Which of 10 crystals of space group Imm2 has a transverse speed of sound of 6.748 km/s, within 0.200 km/s? We calculate the transverse speed of sound one candidate at a time with PBE in GPAW.

The candidates and their known mean atomic masses are as follows.

| candidate | mean atomic mass (u) |
|---|---|
| AlGaInSb3 | 96.13 |
| B3P2N | 18.06 |
| SiC | 20.05 |
| In2BAsP2 | 62.89 |
| Al3SbAs2 | 58.76 |
| BeCd2Se2S | 70.64 |
| Si2SnC3 | 35.15 |
| B3SbAs2 | 50.67 |
| AlGa2Sb2As | 80.81 |
| Mg6SiGeSn | 40.58 |

Earlier results for crystals of space group Imm2 show that those with a higher mean atomic mass mostly have a lower transverse speed of sound. This guides the choice of candidates.

1. For B3SbAs2, the first candidate, the result is 4.445 km/s.
2. With the result too low, we turn to SiC, which has a lower mean atomic mass (20.05 u). Result: 6.732 km/s.

The search is therefore over: this crystal meets 6.748 km/s.